How the biaxial strain in the (0001) plane must be set to reach the wanted minimum direct gap in ScAlGa2N4 (P3m1)

Find the biaxial strain in the (0001) plane that brings the minimum direct gap of ScAlGa2N4 (P3m1) to 2.139 eV within 0.020 eV. Calculations use PBE in ABINIT 10.8.3. Only 0, +1.2, +2.4 and +3.6 % may be used as settings for the runs.

The first run, at 0 %, gives 2.377 eV. The first run, at the outermost setting, gave a value that is too high. With that, the search can only move in one direction. Next comes +1.2 %, with a result of 2.295 eV.

A linear estimate from the last two runs puts the target near +3.5 %. We take the closest setting, +3.6 %, and obtain 1.948 eV. A straight line through the two latest results meets the target near +2.3 %, so the next run is at +2.4 %: 2.148 eV. This is within the tolerance of the target, so the search ends here.

All the runs mentioned so far are given in the table below, in the order of calculation.

```
strain (%)  minimum direct gap (eV)
0                             2.377
1.2                           2.295
3.6                           1.948
2.4                           2.148
```